The task is to find, among 11 crystals that contain arsenic, one whose band gap is 2.700 eV to within 0.050 eV. Each candidate is calculated in turn with PBEsol+D3(BJ) in VASP.

From earlier calculations we already know the mean nearest-neighbour distance of every candidate. These values are collected in the following table.

| candidate | structure | mean nearest-neighbour distance (Å) |
|---|---|---|
| ZnGeAs2 | I-42d | 2.42 |
| In4SbAs3 | P-43m | 2.64 |
| Sr3BiAs | Pm-3m | 3.09 |
| Al4As3P | P-43m | 2.39 |
| As2TeC2 | P-3m1 | 2.07 |
| ZnCdAsCl | R3m | 2.45 |
| Mg2AsN3 | Cmc2_1 | 1.87 |
| Al2BAs3 | P3m1 | 2.25 |
| MgGeAsP | I2_12_12_1 | 2.40 |
| Al2In2SbAs3 | Pm | 2.50 |
| RbZn4As3 | P4/mmm | 2.61 |

We can be guided by a trend seen before in crystals that contain arsenic: those with a larger mean nearest-neighbour distance mostly have a smaller band gap. We start with RbZn4As3. The calculation gives 0.000 eV. Since the value is too low, we look for a smaller mean nearest-neighbour distance. Mg2AsN3, at 1.87 Å, gives 2.724 eV. The result fits the target of 2.700 eV, so this is the crystal we wanted. In all, the search took two runs.